Here 17 crystals that contain calcium are searched for a formation energy of -3.4246 eV/atom, within 0.1000 eV/atom. PBEsol runs in the unnamed plane-wave code take them one after another.

Below, the mean nearest-neighbour distance of each candidate, taken from earlier calculations.

\begin{tabular}{lr}
\hline
candidate & mean nearest-neighbour distance (Å) \\
\hline
Ca2ZrHfO6 (Fm-3m) & 2.21 \\
Sr2CaMgCu4P4 (C2/m) & 2.53 \\
CaF2 (P4/mmm) & 2.37 \\
CaMg5GeSnO2 (Amm2) & 2.32 \\
Ca3PbF8 (Pm-3m) & 2.39 \\
SrCaCu2P2 (P-3m1) & 2.57 \\
CaPbCl4 (R-3m) & 2.88 \\
Sr3Ca4La (Im-3m) & 3.82 \\
CaTi2PbO6 (P4/mmm) & 2.09 \\
CaCu2P2 (I4/mmm) & 2.47 \\
CaS (rock salt) & 2.82 \\
Sr2CaF6 (Immm) & 2.40 \\
SrCa5Nb2O8 (I4/mmm) & 2.31 \\
CaGeO3 (R-3) & 1.97 \\
Ca2HfVO6 (P4/mmm) & 2.07 \\
CsCaF3 (cubic perovskite) & 2.43 \\
Sr5CaGeSnO2 (Amm2) & 2.65 \\
\hline
\end{tabular}

The choice rests on earlier results for crystals that contain calcium. There, the formation energy is mostly higher where the mean nearest-neighbour distance is larger.

Starting with Sr2CaF6 gives -3.9465 eV/atom. Below target, so SrCaCu2P2 is chosen for its larger mean nearest-neighbour distance of 2.57 Å. It yields -0.8801 eV/atom. Joining the last two results by a straight line points to a mean nearest-neighbour distance of roughly 2.43 Å. CsCaF3 lies nearest with 2.43 Å and yields -3.4865 eV/atom. Done in three runs: this crystal is the one that was looked for.